At which pressure does the lattice parameter a of GaP (zinc blende) reach 5.43 Å, within 0.01 Å? We answer this with PBE calculations in CP2K 2026.2. Only 0, 2, 4 and 8 GPa can be chosen as settings for a run.

We start at 8 GPa and obtain 5.36 Å. So far the result is too low. We know that pressure usually shortens the lattice parameters, and this tells us which side to move to. The next setting is 2 GPa, and it gives 5.47 Å. A straight line through the last two runs reaches the target at about 4.2 GPa. The nearest setting available is 4 GPa, and it gives 5.43 Å. Since this lies within the tolerance, we stop here.